Calculations with PET-OMat-S+D3(BJ), performed in UPET 0.3.1, are used to find the biaxial strain in the (100) plane that brings the density of GaAlN2 (Pm) to 5.85 g/cm³ within 0.01 g/cm³. Only the settings -1.5, -0.75, 0, +0.75 and +1.5 % could be sampled in the runs.

A first run at −0.75 % gives 5.92 g/cm³. The last value was found to be too high. This points to the side of +0.75 %, because stretching a crystal usually lowers its density, and a value of 5.79 g/cm³ was obtained with that setting. Assuming a linear dependence between the last two points, the target would be reached at about +0.06 %. At 0 %, the nearest setting available, 5.85 g/cm³ is obtained. This is within the tolerance of the target, 5.85 g/cm³, and the search was ended after three runs.